Crystals that contain oxygen: selection by mean nearest-neighbour distance

Which of 13 crystals that contain oxygen has a mean nearest-neighbour distance of 2.1226 Å, within 0.0200 Å? The mean nearest-neighbour distance is calculated with PET-OMat-S in UPET 0.3.1, one candidate at a time. For all candidates the mean atomic mass is known in advance, as listed here.

```
candidate   structure  mean atomic mass (u)
Zn2Ni3O5         R-3m                  38.7
MnPbO3       P6_3/mmc                  62.0
V2Si2O7         Fd-3m                  24.5
Cs2AuPtO6       Fm-3m                  75.4
NbV2SnO8         Immm                  36.8
NaLaO2           R-3m                  48.5
Ba2Li3LaO7       Pmmm                  42.0
AlHO2            Pa-3                  15.0
Li2AlFeO4      Pmn2_1                  20.1
Nb2B2SO7           Cm                  29.3
Zr2NbO6         P-3m1                  41.3
CdCo2SnO6          R3                  44.5
Ta2NiO6           P-1                  57.4
```

Within crystals that contain oxygen, earlier data show that crystals with a higher mean atomic mass mostly also have a larger mean nearest-neighbour distance. This is used to direct the search.

1. The calculation for Ba2Li3LaO7, the first candidate, gives a mean nearest-neighbour distance of 2.1456 Å.
2. As the value is above the target, Zr2NbO6 is tried next, having a lower mean atomic mass (41.3 u). It yields 2.1913 Å.
3. With Zr2NbO6, the value moved the wrong way, despite the guide. The mean atomic mass does not account for everything, and further candidates are calculated. As the value is above the target, NbV2SnO8 is tried next, having a lower mean atomic mass (36.8 u). It yields 2.0043 Å.
4. A straight line through the last two results puts the target at a mean atomic mass of about 39.6 u. Of the candidates left, Zn2Ni3O5 comes nearest (38.7 u), and it gives 2.1296 Å.

This lies within the tolerance of the target, and the crystal is the one looked for. The search ends after four runs.